## Determination of the pressure required for a target minimum direct gap in ZrHfO4 (R-3m)

The aim was to identify the pressure at which ZrHfO4 (R-3m) has a minimum direct gap of 3.688 eV, within 0.005 eV. To this end, PBEsol calculations were carried out with Quantum ESPRESSO 7.5. The available settings are restricted to 0, 2, 4, 6 and 8 GPa.

A first run at 0 GPa gave 3.666 eV. The first run was performed at an end of the range of settings and fell short of the target. The remaining candidates therefore lay on one side only, and the calculation was repeated with 2 GPa, giving 3.690 eV. This result agrees with the target within the tolerance, so that no further runs were required. Exactly 3.688 eV would be reached at approximately 1.83 GPa, as estimated by interpolation between the runs.